The aim here is to find the biaxial strain in the (100) plane at which the volume per atom of InAu10Bi (C2) reaches 18.12 Å³, within 0.01 Å³. This is done with calculations using PBEsol in VASP. Only a fixed set of settings is available for the runs, namely -1.5, -1, -0.5 and 0 %.

The search starts at 0 %, where the result is 18.19 Å³. Because stretching a crystal usually gives it more volume, and the value at this point is too high, it makes sense to move to −0.5 %. This run gave 18.12 Å³. This result is close enough to the target of 18.12 Å³, and the search stops after two runs.